### Screening of crystals of three elements for a specified density

Which of the 11 crystals of three elements has a density of 6.004 g/cm³, within 0.300 g/cm³? To answer this, candidates were calculated one after another with SevenNet-l3i5 in SevenNet.

Below, the candidates are listed together with their previously known mean atomic mass.

| candidate | mean atomic mass (u) |
|---|---|
| Ga3PN2 (P6_3mc) | 44.7 |
| TiBrCl (P4/nmm) | 54.4 |
| CuAgF2 (P4/mmm) | 52.4 |
| Mg3Ga2Pt3 (Pmm2) | 99.7 |
| SiGe3O8 (Pmmm) | 31.2 |
| In2AuSn (P3m1) | 136.3 |
| Si6SnC (R3m) | 37.4 |
| HfMo2N3 (P6_3/mmc) | 68.7 |
| GaCuSe2 (P6_3/mmc) | 72.8 |
| KS3Br (R3m) | 43.0 |
| TiMoSi4 (Amm2) | 42.7 |

Earlier data for crystals of three elements suggest that the mean atomic mass and the density vary together: where the mean atomic mass is higher, the density is mostly higher as well. The choice of candidates followed this pattern.

The search started with Si6SnC, yielding 3.234 g/cm³. With the result below the target, the search moved to HfMo2N3, whose mean atomic mass is higher at 68.7 u, and obtained 10.418 g/cm³. A straight line through the last two results places the target at a mean atomic mass of about 49.5 u. Of the remaining candidates, CuAgF2 (52.4 u) comes closest, and it gave 6.114 g/cm³. As the value lies within the tolerance, this is the crystal sought, found after three runs.